# Finding the share of S replaced by Se that gives LiGaS2 (I-42d) a target longitudinal speed of sound

We want the share of S replaced by Se at which LiGaS2 (I-42d) has a longitudinal speed of sound of 4.46 km/s, give or take 0.07 km/s. The runs below use PBEsol in the unnamed plane-wave code. For this one, runs can be done at 25, 50, 75 and 100 % and nowhere in between.

The first run, at 25 %, gives 4.65 km/s.

Too high on the first try, and that try was already at one end of the range. So the remaining candidates all lie on one side, and the next run uses 75 %, giving 4.04 km/s.

The linear estimate through the last two runs is about 41 %. Running the nearest setting, 50 %, gives 4.32 km/s.

Between 25 % and 50 % the result passes through 4.46 km/s, yet both land outside the tolerance. There is no setting in between to try. Of the two, 50 % comes closer, giving 4.32 km/s. Interpolating linearly, the target would be reached at roughly 39 %.